The search seeks, among 11 crystals of space group P4_2/mnm, one with a minimum direct gap of 4.46 eV to within 0.10 eV, calculating each candidate in turn with HSE06 in VASP.

Earlier calculations give the following mean nearest-neighbour distances for the candidates.

| candidate | mean nearest-neighbour distance (Å) |
|---|---|
| KO | 2.040 |
| MgS | 2.430 |
| In3Os | 2.670 |
| MgSe | 2.555 |
| BeS | 2.081 |
| LiO | 1.699 |
| CdS | 2.522 |
| Ta2ZnO6 | 1.991 |
| In3Ru | 2.664 |
| NaO | 1.890 |
| MgTe | 2.779 |

For crystals of space group P4_2/mnm, earlier results indicate that the minimum direct gap mostly falls as the mean nearest-neighbour distance rises: a larger mean nearest-neighbour distance usually means a smaller minimum direct gap. This informs the selection.

Calculation begins with MgSe, whose minimum direct gap is 3.63 eV.

Too low, so the search turns to a smaller mean nearest-neighbour distance, choosing MgS (2.430 Å), which gives 4.52 eV.

This crystal meets the criterion, and the search concludes after two runs.